I looked for the biaxial strain in the (001) plane at which the volume per atom of Pt2SiGe (Pmma) hits 14.7 Å³ (tolerance 0.1 Å³), using PET-OMAD-S in UPET. Runs are only available at -2, -1, 0, +1 and +2 %.

A first run at 0 % gives 15.1 Å³.

Since stretching a crystal usually gives it more volume and the value so far is too high, -1 % is the next setting to try. It gives 14.9 Å³.

Drawing a straight line through the last two results gives about -2.0 %. At -2 %, the closest setting, the result is 14.7 Å³.

So the answer is -2 %, giving 14.7 Å³ for a target of 14.7 Å³, found in three runs.